At which pressure does the volume per atom of YTaO4 (P-4m2) reach 11.27 Å³, within 0.02 Å³? Calculations with MACE-MPA-0 in MACE 0.3.16 answer this. Only the settings 0, 2, 4 and 6 GPa are available for runs.

The first run, at 0 GPa, gives 11.68 Å³.

A value that is too high calls for a change of setting. Since pressure lowers the volume per atom, the change went toward 2 GPa. This gave 11.54 Å³.

By a linear estimate from the last two runs, the target lies near 5.9 GPa. The closest setting is 6 GPa. Its result is 11.28 Å³.

The result lies within the tolerance. No further runs are needed.